My aim is a crystal among 9 crystals of space group P-3m1 that contain nitrogen with a maximum zone-centre phonon frequency without LO shift of 681.9 cm⁻¹, give or take 4.0 cm⁻¹. I run r2SCAN calculations in the unnamed plane-wave code for one candidate after another.

Here are the known values of the mean nearest-neighbour distance for the candidates, taken from earlier calculations.

| candidate | mean nearest-neighbour distance (Å) |
|---|---|
| Y2CN2O2 | 1.797 |
| Sc2GaN3 | 2.192 |
| Nb4Ru2CN | 2.315 |
| YGa2N3 | 2.204 |
| Y2InN3 | 2.398 |
| Sc5GaN6 | 2.221 |
| Ti2RuC2N | 2.129 |
| Zr2HfCN2 | 2.271 |
| InBi2N3 | 2.457 |

For crystals of space group P-3m1 that contain nitrogen, the maximum zone-centre phonon frequency without LO shift is mostly lower where the mean nearest-neighbour distance is larger, according to earlier results. This guided my choice. The first candidate is InBi2N3, with a maximum zone-centre phonon frequency without LO shift of 444.2 cm⁻¹. The value is below the target. I therefore chose Y2InN3, with its smaller mean nearest-neighbour distance of 2.398 Å, and got 576.6 cm⁻¹. A straight line through the last two results puts the target at a mean nearest-neighbour distance of about 2.351 Å. Of the remaining candidates, Nb4Ru2CN comes nearest (2.315 Å), and it gives 628.6 cm⁻¹. From a linear estimate over the last two runs, the mean nearest-neighbour distance should be about 2.230 Å. The closest remaining candidate is Sc5GaN6 at 2.221 Å, which gives 681.2 cm⁻¹. This crystal is the one that matches the target of 681.9 cm⁻¹, so the search is complete.